Which of 9 crystals that contain nitrogen has a minimum direct gap of 6.3 eV, within 0.2 eV? We calculate the minimum direct gap one candidate at a time with PBE0 in VASP 6.6.1. The crystal structures were relaxed beforehand with PBE. We already have the mean atomic mass for all candidates, as listed below.

\begin{tabular}{lrr}
\hline
candidate & structure & mean atomic mass (u) \\
\hline
ZrSi4GeN8 & I-4 & 28 \\
HfGe2N4 & P2\_1/m & 54 \\
ZnGeN2 & R3m & 42 \\
ScAlN2 & P4/mmm & 25 \\
Si3N4 & I-43d & 20 \\
GaInN2 & P3m1 & 53 \\
BN & wurtzite & 12 \\
ZnGeN2 & P2\_1/c & 42 \\
ScInN2 & R-3m & 47 \\
\hline
\end{tabular}

In earlier results for crystals that contain nitrogen, mean atomic mass and minimum direct gap mostly move in opposite directions: a higher mean atomic mass tends to mean a smaller minimum direct gap.

The search begins with ZnGeN2 (P2_1/c), which gives 3.5 eV. That is too low, so the next candidate should have a lower mean atomic mass: ZrSi4GeN8, with 28 u. It gives 4.4 eV. The value falls short, so we look for a lower mean atomic mass. Si3N4 has 20 u and gives 6.4 eV. This is close enough, so the search ends with this crystal after three runs.